## Searching crystals of space group Cm for a target minimum direct gap

The question is which of 10 crystals of space group Cm reaches a minimum direct gap of 3.454 eV, with a tolerance of 0.100 eV. PBE+D3 calculations in CP2K test one candidate at a time. The calculations start from structures already relaxed with PBE. The known mean atomic masses of the candidates are listed below.

```
candidate   mean atomic mass (u)
Al4GaBN6                      23
SiGeN2O                       29
GaInO3                        47
Rb6AlGaO6                     50
GaAlP2                        40
Al2InN3                       35
AlGa2SbAs2                    73
Al3Ga2InN6                    35
Cd3HgSe2S2                    95
Al4SbAsP2                     46
```

Within crystals of space group Cm, mean atomic mass and minimum direct gap mostly move in opposite directions in earlier results, with a higher mean atomic mass giving a smaller minimum direct gap. This guides which candidate comes next.

The first calculation, for Al3Ga2InN6, gives 2.024 eV. The result is too low. Next is Al4GaBN6, whose mean atomic mass is lower at 23 u, and it gives 3.454 eV. This crystal meets the target within the tolerance, which ends the search.